Which of 14 crystals that contain tungsten has an effective hole mass of 0.653 mₑ, within 0.040 mₑ? To find out, I calculated the effective hole mass for one candidate at a time. I used LDA in SIESTA 5.4.2. These calculations start from structures that had already been relaxed with rev-vdW-DF2.

The table below lists the band gap of each candidate. These values come from earlier calculations.

<table>
<tr><th>candidate</th><th>band gap (eV)</th></tr>
<tr><td>WMo3Te8 (Imm2)</td><td>0.728</td></tr>
<tr><td>WMoTe4 (C2/m)</td><td>0.762</td></tr>
<tr><td>W2Te3Se (C2/m)</td><td>0.759</td></tr>
<tr><td>W3MoTeSe7 (P3m1)</td><td>0.690</td></tr>
<tr><td>W2Te3Se (P-3m1)</td><td>0.486</td></tr>
<tr><td>W2Mo2Te3Se5 (P3m1)</td><td>0.455</td></tr>
<tr><td>WMoTe2Se2 (Cm)</td><td>0.740</td></tr>
<tr><td>WMoO6 (Pmn2_1)</td><td>1.090</td></tr>
<tr><td>WMo3O12 (Pm)</td><td>1.200</td></tr>
<tr><td>WMoO6 (P2_1/m)</td><td>0.885</td></tr>
<tr><td>WMoTe3Se (P3m1)</td><td>0.587</td></tr>
<tr><td>W4Te2Se3S3 (P3m1)</td><td>0.429</td></tr>
<tr><td>W2TeSe3 (P3m1)</td><td>0.847</td></tr>
<tr><td>WMo3Te8 (Pmm2)</td><td>0.715</td></tr>
</table>

Earlier results for crystals that contain tungsten show a trend. Those with a larger band gap mostly have a larger effective hole mass. We use this to guide the choice.

The search begins with WMo3O12. Its effective hole mass is 1.687 mₑ.

This result is too high. So the next candidate should have a smaller band gap. I chose W2Te3Se (P-3m1), with a band gap of 0.486 eV. It gives 0.669 mₑ.

This crystal meets the target. No further candidates need to be checked.